At which biaxial strain in its plane does the mean nearest-neighbour distance of SbAsTe2Se (single layer) reach 2.936 Å, within 0.003 Å? Calculations with PBE in GPAW should answer this. Keep in mind that runs are restricted to 0, +1.5, +3 and +6 %.

At 0 %, the result is 2.902 Å. We are too low at the moment. Since stretching a crystal usually moves its atoms apart, +1.5 % is the sensible next step. It comes out at 2.918 Å. A linear estimate from the last two points puts the target near +3.2 %. We run the closest available setting, +3 %, and get 2.934 Å. That is within the tolerance, so the search stops here.